We want to find the thickness of a film with (100) faces at which AlGa2As3 (Imm2) has an ionisation energy of 5.493 eV, give or take 0.009 eV. To get there we run HSE06@PBE calculations in GPAW 26.7.0. Before any of this, the structures had already been relaxed with PBEsol. The settings we can run are 4, 6, 8.1 and 10.1 Å, and those are the only ones available to us.

We begin at 4 Å, which gives 5.762 eV. Since the first run sat at one end of the range and its value was already too high, there is only one direction left to go. So we move to 8.1 Å, which gives 5.473 eV. We know the answer lies somewhere between 4 Å and 8.1 Å. So we pick 6 Å in that range and get 5.495 eV. That is within the tolerance, and the search stops after three runs.